# How to search crystals that contain selenium for a target density

Which of these 12 crystals that contain selenium has a density of 8.34 g/cm³, to within 0.10 g/cm³? To find out, we calculate the density for one candidate at a time, using PBE+D3(BJ) in GPAW. We already know the mean atomic mass of every candidate. It is shown in the table below.

| candidate | mean atomic mass (u) |
|---|---|
| Bi3Te2Se (P3m1) | 160.19 |
| SbAsTe2Se (Cm) | 106.17 |
| GaInSeS (Cm) | 73.89 |
| ZrHf2Se6 (P-3m1) | 102.45 |
| Hf2TeSe3 (Cm) | 120.25 |
| ScPTe2Se2 (P-6m2) | 81.51 |
| Bi2Se2S (R-3m) | 121.59 |
| Nb2Se3S (P-3m1) | 75.80 |
| ZrHf2Se6 (P-31m) | 102.45 |
| Sn2SeS3 (Pm) | 68.76 |
| VW3Se6S2 (Pm) | 95.03 |
| Mo4Se7S (Cm) | 80.72 |

Let us use what is already known about crystals that contain selenium. For these crystals, earlier results show that a higher mean atomic mass mostly comes with a higher density, and this helps us decide which candidate to try. First we take Bi2Se2S, for which the density is 7.45 g/cm³. Too low. So the next pick has a higher mean atomic mass. Bi3Te2Se, with 160.19 u, gives 8.34 g/cm³. This falls within the tolerance, so the search is complete after two runs, and this crystal is our answer.